The aim is to identify which of 10 crystals that contain gold has a product of resistivity and mean free path of 105.78 ×10⁻¹⁶ Ω m², within 0.30 ×10⁻¹⁶ Ω m². The product of resistivity and mean free path is calculated for one candidate at a time with r2SCAN in the unnamed plane-wave code.

The table below lists the volume per atom of the candidates, as determined in earlier calculations.

| candidate | volume per atom (Å³) |
|---|---|
| AuPt2 (I4/mmm) | 16.0 |
| In2AuPd2 (P3m1) | 19.3 |
| AgAu3 (Cmmm) | 17.4 |
| YAuSn (P6_3mc) | 23.5 |
| Zn2Au (antifluorite) | 18.2 |
| YAu2 (I4/mmm) | 20.9 |
| CoAuSn2 (P-3m1) | 19.3 |
| Ag2AuSb (P3m1) | 20.0 |
| AuPdSnSb (P3m1) | 21.8 |
| Ag2Au (Cmcm) | 17.4 |

The choice of candidates is guided by earlier results for crystals that contain gold, in which a larger volume per atom mostly goes with a larger product of resistivity and mean free path.

CoAuSn2 was calculated first and yielded 10.31 ×10⁻¹⁶ Ω m².

As the last result is too low, YAuSn, with a larger volume per atom (23.5 Å³), was calculated next and gave 105.75 ×10⁻¹⁶ Ω m².

The result lies within the tolerance, and the crystal is taken as the one that was looked for.